### Finding the pressure at which AlAs (zinc blende) reaches the wanted maximum zone-centre phonon frequency without LO shift

The question here is at which pressure the maximum zone-centre phonon frequency without LO shift of AlAs (zinc blende) reaches 368 cm⁻¹, within 2 cm⁻¹. I answered it with PBE calculations in VASP 6.6.1. Keep in mind that we can run it at 0, 2, 4 and 6 GPa, and at no other setting.

Starting at 0 GPa, the result was 346 cm⁻¹. The first run was at one end of the available settings, and its result came out too low. That leaves only the settings on one side, so the next run used 2 GPa, which gives 357 cm⁻¹. The linear estimate from the two latest runs is about 4.0 GPa. At 4 GPa, the nearest setting available, the result was 368 cm⁻¹. That meets the target within the tolerance, so there was no need to go further. In all, the search used three runs.